**Finding the share of Pd replaced by Ru that gives Ni2Pd3PtSi3 (Amm2) the wanted volume per atom**

For Ni2Pd3PtSi3 (Amm2), we search for the share of Pd replaced by Ru that gives a volume per atom of 13.39 Å³ within 0.04 Å³, calculating each setting with MACE-MPA-0 in MACE. Keep in mind that calculations are available only at 0, 33.3, 66.7 and 100 %, so the answer has to be one of these settings.

We start at 33.3 % and obtain 13.16 Å³. The value is below the target. With only one point we cannot yet tell the direction, so we try 0 %, which gives 13.40 Å³. The result lies within the tolerance, and we are done.